Among 11 crystals that contain selenium, we look for an effective hole mass of 0.373 mₑ, within 0.020 mₑ. Calculations with rSCAN in GPAW 26.7.0 handle one candidate at a time. Before these calculations, the structures had already been relaxed with r2SCAN. Each candidate's band gap is already known from past calculations. The table gathers them in one place.

```
candidate	structure	band gap (eV)
NbCu3Se2S2	Cmm2	1.611
Zn6TeSe3S2	Pm	1.449
Al2CuAsSe2	I-4m2	1.128
LiScSe2	I4_1/amd	1.249
Al2CuPSe2	I-4m2	1.324
Al2GeSe	I-42d	1.528
Al4Cu2AsPSe4	C222	1.215
ZnIn2Te2Se2	Fmm2	0.804
Zn7HgTe7Se	Pm	0.982
Cs3AuSe	P6_3/mmc	2.027
TaCu3SeS3	R3m	1.973
```

Among crystals that contain selenium, a larger band gap usually goes with a larger effective hole mass. The search uses this as a guide.

1. Starting with ZnIn2Te2Se2, we get 0.253 mₑ.
2. This is below the target. A candidate with a larger band gap should help, and Zn7HgTe7Se has one, at 0.982 eV. Its result is 0.270 mₑ.
3. The result is too low. The next pick is Al4Cu2AsPSe4, with a larger band gap of 1.215 eV. It returns 0.493 mₑ.
4. By a linear estimate, the target sits at a band gap of about 1.090 eV. The best match left is Al2CuAsSe2, whose band gap is 1.128 eV. The calculation gives 0.440 mₑ.

The search ends here without a match. Judging by the results so far and the rule that guided the search, the wanted crystal should have a band gap between 0.982 eV and 1.128 eV. None of the untried candidates falls in that range. The closest result came from Al2CuAsSe2, with 0.440 mₑ.